One candidate at a time, r2SCAN+D4 runs in VASP look for a crystal among 13 crystals that contain aluminium with a minimum direct gap of 0.51 eV, within 0.07 eV. The mean atomic mass of each candidate is already known:

```
candidate	mean atomic mass (u)
AlInP2 (P3m1)	50.9
Al2AgAuO4 (P-6m2)	52.9
AlGa2P3 (P3m1)	43.2
GaAlSb2 (P3m1)	85.1
Al2GaAs2P (Imm2)	50.8
AlGa3As3P (Amm2)	61.5
AlGa2N3 (P3m1)	34.7
Al5InAs5P (Cm)	54.6
LiAl2AgO4 (P-6m2)	29.1
AlP (wurtzite)	29.0
AlGa2As3 (P3m1)	65.2
Al2AsP (R3m)	40.0
Al4As3P (Amm2)	45.5
```

Earlier results for crystals that contain aluminium show that a higher mean atomic mass mostly goes with a smaller minimum direct gap, which guides the choice. The search starts with AlGa2As3, which gives 1.32 eV. The result is too high. Next comes GaAlSb2, whose mean atomic mass is higher (85.1 u). It gives 0.54 eV. That matches the target of 0.51 eV, so this is the crystal sought, found after two runs.